A strain normal to the plane of -2.2 %, within 0.3 %, is targeted for Ti2NiIrSi2 (Pmn2_1) by varying the biaxial strain in the (100) plane. All runs were made in VASP with r2SCAN. Apart from -3, -1.5, +1.5 and +3 %, no settings are accessible to the runs.

At +1.5 %, a value of -1.5 % is obtained.

The value so far is too high. Since a crystal that is stretched in a plane usually gets thinner across it, the next run uses +3 %, which gives -3.2 %.

No setting was found that meets the tolerance. The target of -2.2 % lies between the results for the neighbouring settings +1.5 % and +3 %, but neither result falls within tolerance. The closest is +1.5 %, with -1.5 %. A straight line between the two results reaches the target at about +2.1 %.